# Selection of a crystal with a given formation energy from crystals with the fluorite structure that contain silicon

Among 9 crystals with the fluorite structure that contain silicon, a crystal with a formation energy of -0.4699 eV/atom (tolerance 0.0300 eV/atom) is sought. Each candidate is calculated separately with PBE in GPAW. Earlier calculations give the following values of volume per atom for the candidates.

| candidate | volume per atom (Å³) |
|---|---|
| RuSi2 | 15.334 |
| MoSi2 | 16.785 |
| FeSi2 | 13.169 |
| TiSi2 | 17.567 |
| CoSi2 | 12.921 |
| SiGe2 | 20.053 |
| SiO2 | 8.079 |
| WSi2 | 17.124 |
| NiSi2 | 13.500 |

Selection rule, valid for crystals with the fluorite structure that contain silicon: a larger volume per atom mostly indicates a higher formation energy, according to earlier results.

Candidate 1: TiSi2. Calculated formation energy: 0.1481 eV/atom.

To lower the result, NiSi2 is chosen, whose volume per atom is smaller (13.500 Å³). Its value is -0.3473 eV/atom.

Joining the last two results by a straight line gives a volume per atom of about 12.494 Å³ for the target. The closest candidate left is CoSi2, at 12.921 Å³, which yields -0.4549 eV/atom.

The search is complete: the crystal sought has been identified after three runs.